For Ga3As2P (P3m1), the band gap depends on the biaxial strain in the (0001) plane. This search finds the biaxial strain in the (0001) plane that gives a band gap of 0.47 eV, within 0.01 eV. The calculations are done with PBE in the unnamed code. The available settings are limited to -1.5, -0.75, 0, +0.75 and +1.5 %.

A first calculation is made at -0.75 %. It returns 0.58 eV. The first value exceeds the target. To find the direction, a second run is made at -1.5 %. Its result is 0.63 eV. A straight line through the last two runs reaches the target at about +0.90 %. The nearest available setting is +0.75 %. The run at +0.75 % gives 0.46 eV. This meets the tolerance. The workflow ends the search.